Search for MnZn5O6 (P3m1): at what strain along [11-20] under uniaxial stress is the volume per atom equal to 12.809 Å³, within 0.008 Å³? Each run is a PET-OMat-S calculation in UPET. Runs are available only at -1.5, 0, +1.5 and +3 %.

The first run is at +1.5 %. It gives 12.767 Å³. So far the value is too low. The search moves to +3 % because stretching a crystal usually gives it more volume. Result: 12.811 Å³. 12.811 Å³ at +3 % is close enough to 12.809 Å³. The search ends after two runs. Exactly 12.809 Å³ would lie at about +2.93 %, interpolated between runs.